**Searching crystals of space group Cm for a target band gap**

Which of 10 crystals of space group Cm has a band gap of 1.55 eV, within 0.10 eV? We calculate the band gap for one candidate at a time, with HSE06@PBE in GPAW 26.7.0. The crystal structures come from an earlier relaxation with r2SCAN. The table gives the known mean atomic mass of each candidate.

```
candidate   mean atomic mass (u)
ZnCdHgSe3                    103
In5AsP4                       77
MgSiGeSnN4                    37
La4SeS3O4                     66
AlGaInP3                      51
Al5InN6                       28
ZnBeTeS                       59
CsGeBr2Cl                     80
InAlN2                        42
LaY5Al2O12                    41
```

Earlier results for crystals of space group Cm show that those with a higher mean atomic mass mostly have a smaller band gap. We use this to guide the choice.

Candidate one is ZnBeTeS. The calculation gives 2.54 eV. We need a lower value, so we move to a higher mean atomic mass. In5AsP4 has 77 u and gives 1.00 eV. The last two results give a linear estimate: a mean atomic mass of about 71 u. We take La4SeS3O4, at 66 u, as the nearest remaining candidate. It gives 2.11 eV. Compare the remaining candidates with the range from 66 u to 77 u. The results so far and the search rule put the wanted mean atomic mass inside this range. No untried candidate lies inside it. The search therefore ends without a result. Of the crystals computed, In5AsP4 gives the closest value, 1.00 eV.